We searched for the pressure that brought the change in volume per atom of Mg2SiO4 (Pnma) to -2.3 %, to within 0.2 %, using PBEsol calculations in VASP 6.6.1. Only a fixed set of settings was available for the simulations: 1.5, 3, 4.5 and 6 GPa.

Starting at 1.5 GPa, the calculation returned -1.2 %.

Since the first run, at one end of the settings, had landed too high, the remaining candidates all lay on one side of it. The calculation at 3 GPa followed and returned -2.3 %.

That was close enough to -2.3 %, and the search ended after two runs.